## Crystals of space group P3m1: search for a given effective hole mass

Among 10 crystals of space group P3m1, we looked for an effective hole mass of 0.647 mₑ to within 0.040 mₑ, calculating one candidate at a time with r2SCAN in VASP 6.6.1.

The table below lists the minimum direct gap of each candidate, taken from earlier calculations.

| candidate | minimum direct gap (eV) |
|---|---|
| ZrSi2C3 | 0.341 |
| ZrHfTiO6 | 2.422 |
| HfSi2C3 | 0.852 |
| MgPb2Se2S | 1.091 |
| Mg4SiGeO8 | 4.744 |
| MgZn5Se3S3 | 2.180 |
| NaLiSO | 0.446 |
| ZrHfTiPb3O9 | 3.263 |
| Cd3Hg3SeS5 | 0.344 |
| Al5BAs6 | 0.463 |

The choice followed earlier results for crystals of space group P3m1, in which a larger minimum direct gap was mostly accompanied by a larger effective hole mass.

For MgZn5Se3S3, the first candidate, the result was 0.394 mₑ. The result fell short of the target, so we went to ZrHfTiPb3O9, whose minimum direct gap of 3.263 eV is larger. It gave 0.718 mₑ. Too high. The next candidate, ZrHfTiO6, had a smaller minimum direct gap of 2.422 eV and came out at 0.712 mₑ. Between 2.180 eV and 2.422 eV was where the minimum direct gap of the wanted crystal should have been, according to the search rule and the results collected. When the search ended, no candidate left untried had a minimum direct gap in that range. The result nearest to it came from ZrHfTiO6, at 0.712 mₑ.